Matching a set volume per atom for La (P6_3/mmc) by varying the pressure

To find the pressure giving La (P6_3/mmc) a volume per atom of 35.69 Å³ (tolerance 0.10 Å³), a series of PBE calculations was carried out in Quantum ESPRESSO 7.5. The settings open to calculation are limited to 0, 0.5, 1 and 1.5 GPa.

The first run, at 0 GPa, gives 37.06 Å³. At this stage the result is too high. It is known that pressure lowers the volume per atom, so the search moved to 1 GPa, which gave 35.70 Å³. That is close enough to the target of 35.69 Å³, and the search stops after two runs.